The task is to find, among 10 crystals that contain caesium, one with a Debye temperature of 154.93 K, within 6.00 K. Candidates are calculated one by one with PBEsol in VASP 6.6.1. From earlier calculations, the mean nearest-neighbour distance is known for every candidate. It is listed below.

```
candidate          mean nearest-neighbour distance (Å)
CsMnSb (P4/nmm)                                   3.04
CsMgBi (P4/nmm)                                   3.28
CsInSe2 (I4/mcm)                                  2.86
CsSnI2Cl (P4/mmm)                                 3.16
Cs4ICl3 (Im-3m)                                   3.65
Cs2TaNbO6 (Pmm2)                                  2.11
Cs2PdCl6 (Fm-3m)                                  2.60
Cs2CuAuO2 (C2/m)                                  2.25
Cs3RbPd2C4 (Cm)                                   2.20
CsRbSb2O6 (Fm-3m)                                 2.21
```

In crystals that contain caesium, the Debye temperature is mostly lower where the mean nearest-neighbour distance is larger. Earlier results show this, and we use it to choose.

For CsMgBi, the first candidate, the calculation gives 140.97 K. Since the result is too low, the next candidate has a smaller mean nearest-neighbour distance. This is CsSnI2Cl, with 3.16 Å. Its result: 139.89 K. For CsSnI2Cl the value went the wrong way. The rule of thumb failed here. The mean nearest-neighbour distance is not the only factor. The search continues. Since the result is too low, the next candidate has a smaller mean nearest-neighbour distance. This is CsInSe2, with 2.86 Å. Its result: 153.75 K. The result is within the tolerance. The search ends with this crystal.